**Strain along [0001] under uniaxial stress and the minimum direct gap of WSe2 (P6_3/mmc)**

The aim of this series of runs is to find the strain along [0001] under uniaxial stress at which the minimum direct gap of WSe2 (P6_3/mmc) reaches 1.536 eV, within 0.005 eV. Each run is an LDA (VWN) calculation in FLEUR. The calculations start from crystal structures that had previously been relaxed with PBE+D3(BJ). Calculations in this data set can be run only at -3.6, -2.4, -1.2 and 0 %, and no intermediate settings are available.

At 0 %, the starting point, the calculation yields 1.549 eV. The search began at one end of the settings, where the result turned out too high. Only one direction was left open after that, and the following run, at −2.4 %, gave 1.493 eV.

The results at −2.4 % and 0 % bracket the target. The next calculation is therefore done at −1.2 %, in between, and yields 1.522 eV. Between the neighbouring settings −1.2 % and 0 % the result passes the target of 1.536 eV, but neither of them lands within the tolerance, and no setting satisfies the search. The nearest result belongs to 0 %, with 1.549 eV. Interpolating linearly between the two gives an estimate of about −0.6 %.